### Finding the strain along [100] under uniaxial stress that gives Al2GaN3 (Cm) a chosen band gap

For Al2GaN3 (Cm), the task is to find the strain along [100] under uniaxial stress at which the band gap equals 3.10 eV to within 0.01 eV. The runs below are PBE calculations done in Quantum ESPRESSO 7.5. Calculations are available at 0, +1, +2 and +3 % and at no other settings.

The search begins with a run at 0 %, which gives 3.17 eV. The first run used a setting at one end of the range, and its value came out too high. Only settings on one side remain, so the next run uses +1 %. It gives 3.10 eV. This is within the tolerance, so the search ends after two runs.